Determination of the biaxial strain in the (0001) plane at which Ga4Tl4Se5S3 (P3m1) attains a prescribed strain normal to the plane

For Ga4Tl4Se5S3 (P3m1), the biaxial strain in the (0001) plane is sought at which the strain normal to the plane amounts to 0.588 %, with a tolerance of 0.100 %. Calculations with PBE+D3(BJ) in Quantum ESPRESSO serve to find it. The settings open to calculation are restricted to -2, -1, +1 and +2 %.

A value of -1.545 % results from the first run, at +2 %. Because the current result is too low and a crystal that is stretched in a plane usually gets thinner across it, the search proceeds to +1 %. The value found there is -0.874 %.

If the last two runs are joined by a straight line, the target is reached at about -1.2 %. The nearest setting that can be used is -1 %, where the value is 0.634 %. With this result the target of 0.588 % is reached within the tolerance, and the search is ended.